At which thickness of a film with (100) faces does the band gap of ZnCdO2 (Pmn2_1) come to 2.420 eV, within 0.020 eV? This is answered with HSE06@PBE in GPAW. The geometry of each crystal was relaxed beforehand, using PBEsol. Values can be obtained at 5.1, 6.8, 8.5 and 10.2 Å, but not in between.

A first run is made at 5.1 Å. The result is 2.547 eV.

Too high a result at the end of the range leaves only one direction open. The first run gave such a result. The next run therefore uses 6.8 Å. It yields 2.413 eV.

The result is close enough to the target. The search took two runs.